I used r2SCAN+rVV10 in VASP to find which of 14 crystals of space group I4/mmm reaches a mean nearest-neighbour distance of 2.42 Å. The tolerance was 0.03 Å, and each run covered one candidate.

This table lists the known mean atomic mass of every candidate.

```
candidate  mean atomic mass (u)
AuPt2                    195.71
HgBr                     140.25
LiBr                      43.42
CrSi2                     36.06
Ta                       180.95
Ti2CO2                    27.95
LaNi2Ge2                  80.31
ZrAu2                    161.72
Al2Ni                     37.55
Ti2Te2C                   72.59
LiI                       66.92
K2PtH4                    39.62
LiCl                      21.20
HfTi2Si2                  66.08
```

For crystals of space group I4/mmm, earlier results link the two properties. Those with a higher mean atomic mass mostly have a larger mean nearest-neighbour distance. I picked candidates on that basis.

The first candidate is LiBr. Its mean nearest-neighbour distance comes out as 2.60 Å. The value is too high. Next came Ti2CO2, with a lower mean atomic mass of 27.95 u. That gives 2.04 Å. Joining the last two results with a straight line, the target falls at a mean atomic mass of about 38.45 u. Of the remaining crystals, Al2Ni is closest, at 37.55 u. It gives 2.53 Å. The result is above the target. I moved to a crystal with a lower mean atomic mass, CrSi2 with 36.06 u. It comes out at 2.44 Å. That matches the target of 2.42 Å. The search ends with this crystal, after four runs.